To find a crystal among 13 crystals that contain yttrium with a band gap of 1.93 eV (within 0.20 eV), I calculated candidates one at a time using PBEsol in Quantum ESPRESSO.

Already known for every crystal is the mean atomic mass, given in the table below.

| candidate | mean atomic mass (u) |
|---|---|
| YAlIn2N4 (I4/mmm) | 50.19 |
| YRu2Ge2 (I4/mmm) | 87.26 |
| YSc3S4 (Pm-3m) | 44.00 |
| RbY2AgF8 (P2/m) | 43.59 |
| YScAl4N6 (Pm) | 27.15 |
| YHO2 (P2_1/m) | 30.48 |
| LaYSc2O6 (P-3m1) | 41.37 |
| YNiSi3 (Cmmm) | 46.37 |
| YScO3 (R3c) | 36.37 |
| Y3TaO7 (Cmme) | 50.88 |
| YScInN3 (Imm2) | 48.45 |
| YSc (WC type) | 66.93 |
| Y3Ni13B2 (P6/mmm) | 58.41 |

Going by earlier results for crystals that contain yttrium, those with a higher mean atomic mass mostly have a smaller band gap. This guides which one to try.

I began with LaYSc2O6 and got a band gap of 3.26 eV. That is too high, so a crystal with a higher mean atomic mass comes next: Y3TaO7, whose mean atomic mass is 50.88 u. It gives 2.02 eV. Close enough: this is the crystal that was wanted.